The question addressed here is which of 11 crystals that contain nitrogen has a density of 7.611 g/cm³, within 0.200 g/cm³. The density is calculated with PET-OMat-S in UPET for one candidate at a time. The search can draw on the mean atomic mass, known for every candidate and set out in the table below.

```
candidate     structure  mean atomic mass (u)
LaN            P6_3/mmc                 76.46
Li2PbPN          P4/mmm                 53.21
TaNb3N4            C2/c                 64.46
TiSnP2N6           Imm2                 31.26
Ti3CN               R-3                 33.92
TaNbCrN3           P3m1                 61.31
Al5In3N8           P3m1                 36.96
ZrWN2               P-6                 75.77
Al3Ga4BAs4N4       P3m1                 45.40
HfGe2N4              Cc                 54.25
B6AsP2N3           P31m                 20.31
```

Among crystals that contain nitrogen, a higher mean atomic mass has mostly gone together with a higher density in earlier results, which provides a guide for the search.

1. The search opens with TaNb3N4, for which the density comes to 9.834 g/cm³.
2. The result lies above the target, so the next candidate should have a lower mean atomic mass. This is Al3Ga4BAs4N4, whose mean atomic mass is 45.40 u, and it yields 4.689 g/cm³.
3. A linear estimate based on the last two results suggests a mean atomic mass of about 56.22 u. Of the remaining crystals, HfGe2N4 (54.25 u) lies nearest to this, and its result is 7.481 g/cm³.

This crystal is therefore the one that was sought, and the search ends here.